Goal for Ni7PtSiGe7 (Cm): find the biaxial strain in the (001) plane at which its in-plane stress reaches -2.323 GPa, within 0.400 GPa. We calculate this with r2SCAN in the unnamed plane-wave code. The available settings are limited to -1.6, -0.8, +0.8 and +1.6 %, and the answer must be sought among these.

Run 1 at -1.6 % gives -3.393 GPa.

With the value too low and knowing that more stretching needs more tensile stress, we step over to -0.8 %. That run gives -1.624 GPa. No setting hits the target. -1.6 % and -0.8 % are neighbours and their results bracket -2.323 GPa, yet both miss the tolerance. Best of the two is -0.8 % with -1.624 GPa. Interpolating linearly, the target would be reached at about -1.12 %.